Setting the density of RbF (rock salt) with the biaxial strain in the (111) plane: a worked example

We want the density of RbF (rock salt) to equal 3.848 g/cm³, within 0.004 g/cm³. The setting we vary is the biaxial strain in the (111) plane. Each run is a PBEsol calculation in VASP. Keep in mind that only a few settings are available. They are 0, +0.8, +1.6 and +2.4 %.

First we try +0.8 %. We obtain 3.904 g/cm³.

The current value is too high. Here the physics helps, since stretching a crystal usually lowers its density. The next setting is therefore +2.4 %. It gives 3.849 g/cm³.

The result is close enough to the target of 3.848 g/cm³. We can stop the search now.